**Setting the share of S replaced by Se to obtain a given mean nearest-neighbour distance for HfSnS4 (P3m1)**

For HfSnS4 (P3m1), we search for the share of S replaced by Se that gives a mean nearest-neighbour distance of 2.66 Å, within 0.01 Å, using PBE+D3(BJ) as implemented in the unnamed plane-wave code. We compute this quantity only at 0, 37.5, 50, 87.5 and 100 %.

At 37.5 %, the calculation yields 2.59 Å.

This is too low, and a single run does not show which way to go, so we add a second run at 0 %, which gives 2.56 Å.

The last step goes the wrong way, so we move to 50 %, on the other side, which gives 2.61 Å.

This moves toward the target without reaching it. A further step to 100 % gives 2.70 Å.

Drawing a straight line through the two latest results places the target at about 78 %. At the nearest setting, 87.5 %, we find 2.66 Å.

This result lies within the tolerance, and the search ends.